This search looks for the share of Cd replaced by Mg that brings the band gap of CdO (wurtzite) to 0.875 eV. A deviation of up to 0.200 eV is accepted. All runs use PBEsol in VASP 6.6.1. Calculations could be carried out at 0, 50, 75 and 100 % and at no other settings.

A first calculation at 100 % returns 3.368 eV. Since the first setting lies at one end of the range, a result that is too high leaves only one side open. The search moves to 50 %. This run gives 0.754 eV. This is close enough to the target value of 0.875 eV. The search therefore ends. The exact target of 0.875 eV would lie at roughly 52.3 %, by interpolation between the runs.